At what share of As replaced by P does the bulk modulus of AlGa3SbAs3 (Pmm2) reach 64.7 GPa, within 0.4 GPa? Calculations with GFN1-xTB in tblite were used to find out. Bear in mind that we can only look at 0, 33.3, 66.7 and 100 %, since those are the settings for which runs can be done here.

The search begins at 0 %, which gives 58.7 GPa. The first run sat at one end of the available settings and its value came out too low. That leaves only the settings on one side, so the next run uses 33.3 %, which gives 61.5 GPa.

From the last two runs, a linear estimate places the target at about 71 %. At 66.7 %, the closest available setting, the result is 64.5 GPa. That is close enough to the target of 64.7 GPa, and the search ends.